Target: a band gap of 2.35 eV within 0.10 eV, among 9 crystals that contain barium. Each candidate was calculated individually with LDA using GPAW.

The table below lists the volume per atom of each candidate as known from earlier calculations.

```json
[
  {"candidate": "BaAuSb (P6_3/mmc)", "volume per atom (Å³)": 29.2},
  {"candidate": "BaPb3 (R-3m)", "volume per atom (Å³)": 31.3},
  {"candidate": "BaCaFeH6 (F-43m)", "volume per atom (Å³)": 11.1},
  {"candidate": "BaScGeH (P-6m2)", "volume per atom (Å³)": 21.2},
  {"candidate": "Ba2ZrTiO6 (P4mm)", "volume per atom (Å³)": 13.3},
  {"candidate": "BaAuAs (P6_3/mmc)", "volume per atom (Å³)": 26.0},
  {"candidate": "BaSrZrSnO6 (Pmmm)", "volume per atom (Å³)": 13.6},
  {"candidate": "BaSr2Zn3O6 (C2)", "volume per atom (Å³)": 14.9},
  {"candidate": "Ba2ZrHfO6 (Fm-3m)", "volume per atom (Å³)": 14.1}
]
```

Earlier results for crystals that contain barium show that those with a larger volume per atom mostly have a smaller band gap. This trend guided the choice of candidates.

1. The calculation for BaSrZrSnO6, taken first, yields 3.87 eV.
2. The result is too high. The next candidate, BaScGeH, has a larger volume per atom (21.2 Å³) and gives 0.00 eV.
3. Linear estimate: a volume per atom of about 16.6 Å³. Nearest remaining candidate: BaSr2Zn3O6, with 14.9 Å³. Result: 2.33 eV.

With this result within the tolerance, the search is complete. It required three runs.